Searching for a wanted ionisation energy across films that contain aluminium

We have 10 films that contain aluminium, and we want to find one with an ionisation energy of 4.975 eV, within 0.030 eV. The ionisation energy is calculated with PBE in the unnamed code, one candidate at a time.

The table below lists the band gap of each candidate, known from earlier calculations.

```
candidate,crystal structure,film,band gap (eV)
Al2CS(11-20),R3m,6.9 Å,1.1
AlGaPN(11-20),R3m,8.7 Å,0.3
Al3As2P(11-20),P3m1,8.0 Å,1.2
Y2Sc3AlN6(010),C2/m,14.6 Å,0.5
Al2GaAs2P(010),Cm,10.0 Å,0.9
AlBPN(11-20),P3m1,11.1 Å,1.5
AlBiO3(11-20),R3c,5.4 Å,2.5
AlBN2(010),–,"10 Å, Al at the surface",2.1
Al3In3Sb2AsP3(10-10),P31m,12.6 Å,0.7
AlBSb2(11-20),R3m,8.1 Å,0.4
```

Among films that contain aluminium, a larger band gap mostly goes together with a higher ionisation energy, as earlier results show. This gives us a useful hint for choosing the next candidate.

Our first choice is Y2Sc3AlN6(010), and the calculation gives 2.853 eV.

Too low, so next comes AlBiO3(11-20) with a larger band gap of 2.5 eV, giving 5.094 eV.

Since the value exceeds the target, the next candidate should have a smaller band gap. The calculation for AlBN2(010), whose band gap is 2.1 eV, gives 5.228 eV.

Here the rule of thumb fails: AlBN2(010) takes us away from the target. The band gap is a useful guide, but not the only thing that counts. We go on to the next step. Since the value exceeds the target, the next candidate should have a smaller band gap. The calculation for AlBPN(11-20), whose band gap is 1.5 eV, gives 4.982 eV.

Because this result is within the tolerance, this crystal is the one we were looking for.